## The mean nearest-neighbour distance of Si (P6_3/mmc) and the share of Si replaced by Ge that delivers it

We set out to find which share of Si replaced by Ge gives Si (P6_3/mmc) a mean nearest-neighbour distance of 2.4509 Å, within 0.0050 Å, by calculating with PBEsol in VASP. The calculations can only be run at a fixed set of settings, however: 0, 12.5, 50, 87.5 and 100 %.

We begin at 50 %, which yields 2.3932 Å.

The value falls short of the target. With only one point, the direction is not yet clear, so we try 87.5 % next, which yields 2.4250 Å.

The change was in the right direction, though too small. Pushing on to 100 % gives 2.4502 Å.

That lies within the tolerance, and no further runs are needed.